At what biaxial strain in the (0001) plane does KZnP (P6_3/mmc) reach a band gap of 0.79 eV, within 0.01 eV? Calculations with revPBE in VASP can answer that, as follows. The set of settings is fixed at -1, 0, +1 and +2 %, and runs outside that set are not possible.

The first calculation is at 0 % and yields 0.83 eV.

The value is above the target. With only one point the direction is unknown, so I tried -1 % next, which gives 0.85 eV.

A linear estimate based on the last two runs suggests +2.0 %. The closest setting is +2 %, and the calculation there gives 0.73 eV.

The target lies between the results at 0 % and +2 %, so the next run is at +1 %, between the two. It gives 0.79 eV.

That falls within the tolerance around the target, which ends the search.